### Finding the shear strain between [1-100] and [11-20] at which MgI2 (CdI2 type) reaches a target band gap

For MgI2 (CdI2 type), the shear strain between [1-100] and [11-20] is varied until the band gap comes to 3.20 eV, within 0.01 eV. The calculations use LDA in Elk 10.4.9. Structure relaxation was done separately, with PBE+D3(BJ), before these calculations. Runs are possible at 0, +1.12, +2.25 and +3.38 % only.

At 0 %, the result is 3.33 eV. Because the first run sat at the edge of the range and its value was too high, the search can only move in one direction. +2.25 % is next and yields 3.26 eV.

A straight line through the last two runs reaches the target at about +4.2 %. The nearest available setting is +3.38 %, which gives 3.20 eV. This is within the tolerance, and the search ends after three runs.